For HfSi3O8 (C2), the band gap should come to 5.066 eV, within 0.030 eV. Calculations with HSE06 in VASP determine the share of Si replaced by Sn needed. Each crystal structure had been relaxed with PBE beforehand. Calculations are available only at the following settings: 0, 33.3, 66.7 and 100 %.

The search begins at 0 %, with a result of 6.789 eV. Starting at an extreme setting gave a value above the target. The remaining candidates therefore all lie on one side, and 66.7 % is tried next. The result is 5.015 eV.

The runs at 0 % and 66.7 % lie on either side of the target. At 33.3 %, in between, we obtain 5.083 eV. The search is complete, since the result now meets the target of 5.066 eV within the tolerance. It used three runs. The runs, interpolated, give about 41.7 % as the setting for exactly 5.066 eV.